The goal is to find, among 16 crystals of four elements, one with a net spin moment per atom of 0.280 μB to within 0.040 μB. We compute the net spin moment per atom candidate by candidate, using r2SCAN in VASP 6.6.1. One thing to keep in mind is that the structures were relaxed beforehand with a different method, PBEsol. The table below lists the density of states near the Fermi level of each candidate, known from earlier calculations.

```
candidate    structure  DOS within 0.2 eV of the Fermi level (states/eV per atom)
LaYFe2O6         I-42m                                                       0.34
Cd2Fe3Co3C2       P4mm                                                       0.70
Ca2ScMnBi4       P-4m2                                                       0.46
TaMnSi2Pb2        C2/m                                                       0.48
MnNiRhSn         F-43m                                                       0.69
Ti4Fe2CN         P-3m1                                                       0.53
MnFeCo2Ni4       P-4m2                                                       0.66
ZrCo2SnH6         Amm2                                                       0.16
Cs2NaNiF6        Fm-3m                                                       0.50
VMnSbAs           P3m1                                                       0.56
Co3IrSi3Ge          Pm                                                       0.30
Ca2HfMnBi4       P-4m2                                                       0.38
MnNi5PdPt         Pmmm                                                       0.89
Sr2IrS2O2       I4/mmm                                                       0.42
La2AlFeSe6       Fm-3m                                                       0.55
TiSi2SnC2         Imm2                                                       0.36
```

Earlier results for crystals of four elements show that those with a higher density of states near the Fermi level mostly have a larger net spin moment per atom, so we use that to choose.

The search opens with TaMnSi2Pb2, with a net spin moment per atom of 0.613 μB. That is too high, so a crystal with a lower density of states near the Fermi level comes next: LaYFe2O6, with a density of states near the Fermi level of 0.34 states/eV per atom. It gives 0.834 μB. Here the rule of thumb fails, since LaYFe2O6 ends up further from the target, so something besides the density of states near the Fermi level plays a part. As the result exceeds the target, the next candidate should have a lower density of states near the Fermi level. ZrCo2SnH6, with 0.16 states/eV per atom, yields 0.287 μB. Here we have it: this crystal is the one we wanted.